Search over biaxial strain in the (100) plane for a given band gap in Ga3In2As2P3 (Cm)

At which biaxial strain in the (100) plane does the band gap of Ga3In2As2P3 (Cm) reach 1.254 eV, within 0.007 eV? This is answered with HSE06@PBE calculations in GPAW 26.7.0. Relaxation of the structures had been done with PBE in advance. Calculations can be carried out only at the following settings: -2.25, -1.5, -0.75 and 0 %.

The first run, at 0 %, gives 1.152 eV. Because the opening run used the extreme setting and fell short of the target, the remaining options all lie on one side of it. Next in line is −0.75 %, with a result of 1.207 eV. A straight line through the last two runs reaches the target at about −1.39 %. The nearest available setting is −1.5 %, which gives 1.251 eV. Here the result falls within the tolerance, which concludes the search.

Listed in the following table are all runs, in the order they were made.

| strain (%) | band gap (eV) |
|---|---|
| 0 | 1.152 |
| −0.75 | 1.207 |
| −1.5 | 1.251 |